The question is which of 8 crystals with the zinc-blende structure has a mean nearest-neighbour distance of 2.012 Å, within 0.030 Å. The mean nearest-neighbour distance is calculated for one candidate at a time with BLYP in SIESTA. The candidates are listed below with their mean atomic mass, which is known beforehand.

| candidate | mean atomic mass (u) |
|---|---|
| CdTe | 120 |
| AlN | 20 |
| InN | 64 |
| ScN | 29 |
| CdSe | 96 |
| NiSi | 43 |
| ZnO | 41 |
| GaN | 42 |

Earlier results for crystals with the zinc-blende structure show that those with a higher mean atomic mass mostly have a larger mean nearest-neighbour distance. This guides the choice of the next candidate.

AlN is calculated first and gives 1.925 Å. Being below the target, the result points to a crystal with a higher mean atomic mass. For ZnO, with 41 u, the calculation gives 2.024 Å. The crystal thus meets the target of 2.012 Å, and no further candidate is examined.